Searching crystals of space group R3m for a wanted density

Our aim was to find a candidate among 17 crystals of space group R3m with a density within 0.2 g/cm³ of 3.3 g/cm³. The calculations were done one crystal at a time in VASP 6.6.1 with PBE. For every candidate the mean atomic mass is already known, and we list it here.

\begin{tabular}{lr}
\hline
candidate & mean atomic mass (u) \\
\hline
GaInPb3 & 161.23 \\
BeN & 11.51 \\
Be2P & 16.33 \\
Be4TeSe3 & 50.07 \\
CsCl & 84.18 \\
Be2Te & 48.54 \\
Ba4Er & 143.32 \\
H3ClO & 10.89 \\
Mg5Te2 & 53.82 \\
Na2B & 18.93 \\
Mg2Cd3Te5 & 102.38 \\
Ca2I & 69.02 \\
SnTe & 123.16 \\
SiC & 20.05 \\
NbWS4 & 67.50 \\
PbF2 & 81.73 \\
Zr2F & 67.15 \\
\hline
\end{tabular}

Earlier results for crystals of space group R3m show that those with a higher mean atomic mass mostly have a higher density. We used this to guide which candidate to try.

1. The first candidate is Be2Te, and its density comes out as 4.8 g/cm³.
2. This is too high, so next we tried a crystal with a lower mean atomic mass: BeN, whose mean atomic mass is 11.51 u. It gives 2.5 g/cm³.
3. Drawing a straight line through the two latest results, we expect the target near a mean atomic mass of 24.39 u. The closest remaining candidate is SiC at 20.05 u, which gives 3.2 g/cm³.

That is close enough, so this is the one.